Task: find which of 12 crystals of two elements had a band gap of 2.1 eV, within 0.1 eV. The band gap was calculated with HSE03 in the unnamed code, one candidate at a time. The crystal structures had been relaxed with PBEsol before these calculations.

The table gives the known mean atomic mass of every candidate.

| candidate | structure | mean atomic mass (u) |
|---|---|---|
| GaSb | zinc blende | 95.7 |
| GaAs | zinc blende | 72.3 |
| Si9Ge5 | R3m | 44.0 |
| GaP | wurtzite | 50.3 |
| BN | wurtzite | 12.4 |
| InAu3 | Pmmn | 176.4 |
| SiGe3 | P-4m2 | 61.5 |
| HfS2 | Pca2_1 | 80.9 |
| Co3Se4 | C2/m | 70.4 |
| Si2Sn | Cm | 58.3 |
| VSe | NiAs type | 65.0 |
| GaP | zinc blende | 50.3 |

Earlier results for crystals of two elements showed that those with a higher mean atomic mass mostly had a smaller band gap. This guided the choice of candidates. Started with GaAs, which gave 1.2 eV. Too low, so a crystal with a lower mean atomic mass was taken next: GaP (wurtzite) (mean atomic mass 50.3 u). It gave 2.0 eV. The value fell within the tolerance, so the search ended with this crystal.